Which share of P replaced by Sb gives GaP (zinc blende) a mean nearest-neighbour distance of 2.675 Å? We accept results within 0.010 Å. The calculations use VASP with MS-PBEl. We can only run the calculation at 0, 25, 50, 75 and 100 %. No other settings are available.

The first setting is 75 %. It gives 2.511 Å. This is too low. One run does not show which way to go, so we try 50 %. It gives 2.485 Å. The last step went the wrong way. So we go to the other side, to 100 %. It gives 2.672 Å. That is within the tolerance, so the search stops here.